### Finding the biaxial strain in its plane at which MoTe2 (single layer) has the desired mean nearest-neighbour distance

At what biaxial strain in its plane does the mean nearest-neighbour distance of MoTe2 (single layer) reach 2.707 Å, within 0.001 Å? This is determined by calculations with PBEsol in GPAW 26.7.0. Runs may be made at -1.6, -0.8, 0, +0.8 and +1.6 %. No other settings are possible.

At +0.8 %, the first calculation yields 2.714 Å. It is known that stretching a crystal usually moves its atoms apart. With the current value too high, this points to −0.8 % as the next setting, which gives 2.707 Å. This value meets the tolerance, and no further runs are needed.